The task is to find, among 10 point defects in crystals that contain mercury, a crystal whose change in volume per atom is 4.263 % within 0.200 %. I run r2SCAN in the unnamed code for one candidate after another. Here is the distance to the site's neighbours of each candidate, as known from previous calculations.

```
candidate,crystal structure,defect,mean distance to neighbours (Å)
Zn2HgTe2Se,Cm,"Al-doped, +4.5% biaxial strain in the (10-10) plane, cell of 24 atoms",2.54
InHg,R-3m,"6.25% Si, +2.4% biaxial strain in the (0001) plane",2.86
Na4HgP2,R-3m,"Si-doped, cell of 28 atoms",2.42
Mg4ZnHgSe2S4,Cm,"N-doped, cell of 24 atoms",2.01
MgHgTeSe,R3m,"P-doped, cell of 28 atoms",2.48
ZnHgS2,P3m1,"As-doped, cell of 36 atoms",2.49
HgS,zinc blende,6.25% Pb,2.81
Ag2HgSnSe2S2,C2,"Cl-doped, cell of 32 atoms",3.03
Ag5HgSn2,Pm,10% Pb,3.23
MgCdHg3S5,Imm2,6.67% Ag,2.53
```

To pick candidates, I rely on what earlier results show for point defects in crystals that contain mercury: those with a larger distance to the site's neighbours mostly have a larger change in volume per atom.

I start with P-doped MgHgTeSe. The calculation gives -1.260 %. Since the value is too low, I move to Cl-doped Ag2HgSnSe2S2, whose distance to the site's neighbours is larger at 3.03 Å. The result is 1.873 %. The result is below the target. I therefore choose Ag5HgSn2 with 10% Pb, with a larger distance to the site's neighbours of 3.23 Å, and get 6.936 %. At this point I have to report that the search found nothing. From the rule I followed and the results collected, the distance to the site's neighbours of the wanted crystal should lie between 3.03 Å and 3.23 Å. No candidate still on my list has a distance to the site's neighbours in that range. For comparison, the closest result was Cl-doped Ag2HgSnSe2S2's, 1.873 %.